The search asks which of 9 crystals that contain nickel has a density of states near the Fermi level of 0.457 states/eV per atom, within 0.020 states/eV per atom. The density of states near the Fermi level is calculated with HSEsol in the unnamed plane-wave code, one candidate at a time.

For each candidate, the mean nearest-neighbour distance is already available from earlier calculations and is collected in the table that follows.

```
candidate  structure  mean nearest-neighbour distance (Å)
Al2Ni5Cu      I4/mmm                               2.4616
GaNi5P        P4/mmm                               2.2741
Al3CoNiCu       Amm2                               2.3650
Al3NiCuPt       P4mm                               2.5315
BaZn2Ni          R3m                               2.6165
NiMo            Pmma                               2.5444
NiGe            Pnma                               2.3030
BaNiIr2          R3m                               2.5811
BaNiCu2          R3m                               2.5523
```

Earlier results for crystals that contain nickel show that those with a larger mean nearest-neighbour distance mostly have a higher density of states near the Fermi level, and this guided the choice of candidates. The first candidate is NiMo, which gives 0.610 states/eV per atom. That result is too high, so the next candidate is a crystal with a smaller mean nearest-neighbour distance: Al2Ni5Cu, whose mean nearest-neighbour distance is 2.4616 Å. It gives 0.445 states/eV per atom. With this the search ended, since this crystal meets the target of 0.457 states/eV per atom, after two runs in total.